## Searching crystals of space group Cm that contain tellurium for a given formation energy

This entry searches 9 crystals of space group Cm that contain tellurium for one with a formation energy of -0.1262 eV/atom, within 0.0300 eV/atom. Each candidate is calculated in turn with PBE in the unnamed code. To guide the choice, the mean atomic mass is known for all candidates:

| candidate | mean atomic mass (u) |
|---|---|
| Mg3Cd2Te3Se2 | 83.8 |
| Ge2BiSbTe5 | 123.8 |
| Bi2Sb2Te5Se | 137.8 |
| Sn4TeSe2S5 | 76.7 |
| Ge2Sb2Te5 | 114.1 |
| Zn4Cd2Te2SeS3 | 76.4 |
| GeSnSb2Te5 | 119.2 |
| Hf3SnTeSe2S5 | 91.7 |
| Mg3Zn5Te8 | 88.8 |

The choice here is guided by earlier results for crystals of space group Cm that contain tellurium, where a higher mean atomic mass has mostly come with a higher formation energy.

The search starts with Mg3Cd2Te3Se2, which gives -0.8101 eV/atom. That is too low, so the next candidate has a higher mean atomic mass: Ge2BiSbTe5, with 123.8 u. It gives -0.0887 eV/atom. A straight line through the last two results puts the target at a mean atomic mass of about 121.7 u. Of the candidates left, GeSnSb2Te5 comes nearest, at 119.2 u, and gives -0.1088 eV/atom. That is close enough to -0.1262 eV/atom, which makes this the crystal the search was after.